To establish the biaxial strain in the (11-20) plane that gives La2O3 (P-3m1) an in-plane stress of 2.12 GPa (tolerance 0.30 GPa), a series of PBEsol calculations was performed with VASP. Runs are available at -2, -1, +1 and +2 % and at no other settings.

At -1 %, the initial run gave a value of -1.56 GPa. The current result was too low, and given that more stretching needs more tensile stress, the appropriate next setting was +2 %. This run returned 2.96 GPa.

A straight line through the last two points reaches the target at about +1.4 %. The nearest available setting is +1 %, which gave 1.50 GPa. No setting met the tolerance. The target of 2.12 GPa lies between the results for +1 % and +2 %, which are neighbouring settings, but neither result is close enough. The nearer of the two is +1 %, with 1.50 GPa, and linear interpolation between them places the target at about +1.4 %.